The aim is to find the share of Zr replaced by Hf that brings the band gap of ZrO2 (Pca2_1) to 3.81 eV, within 0.01 eV. We answer this with PBEsol in SIESTA. The available settings are limited to 0, 25, 50, 75 and 100 %.

A first run at 0 % gives a value of 3.78 eV. The result at the extreme setting lies below the target, which leaves settings on a single side. Of these, 25 % is the next to run, and it returns 3.83 eV. The target of 3.81 eV falls between the results of the adjacent settings 0 % and 25 %. Both miss the tolerance, so the search finds no suitable setting. The best of the two is 25 %, which gives 3.83 eV, and a straight line between the results meets the target at about 15 %.